Which of these 10 crystals of two elements has a net spin moment per atom of 0.535 μB, to within 0.080 μB? We work through them one at a time with HSEsol in the unnamed plane-wave code. Before starting, it helps to have the density of states near the Fermi level of each candidate at hand. These values come from earlier calculations:

```
candidate   structure  DOS within 0.2 eV of the Fermi level (states/eV per atom)
CoW         CsCl type                                                      0.431
Fe3Pt      Cu3Au type                                                      0.677
Co3Pt      Cu3Au type                                                      0.319
CoW              R-3m                                                      0.554
VO2            rutile                                                      0.027
CoSi        CsCl type                                                      0.086
ZrCo        CsCl type                                                      0.366
MnCo        CsCl type                                                      0.859
VCo         CsCl type                                                      0.247
CrS         NiAs type                                                      0.263
```

For crystals of two elements, earlier results show a net spin moment per atom that is mostly larger where the density of states near the Fermi level is higher. We let this guide which candidate to try.

We start with CoW (CsCl type), which gives 1.269 μB.

That is too high, so next we take a crystal with a lower density of states near the Fermi level: CrS, whose density of states near the Fermi level is 0.263 states/eV per atom. It gives 2.000 μB.

This goes against our rule of thumb: CrS took us away from the target. So the density of states near the Fermi level is only a rough guide, and the search goes on. To bring the value down we choose a lower density of states near the Fermi level: VO2 has 0.027 states/eV per atom and gives 0.333 μB.

The linear estimate says a density of states near the Fermi level of about 0.056 states/eV per atom. We pick CoSi, whose density of states near the Fermi level of 0.086 states/eV per atom is the closest available, and obtain 0.476 μB.

This is close enough to the target of 0.535 μB, and the search ends with this crystal after four runs.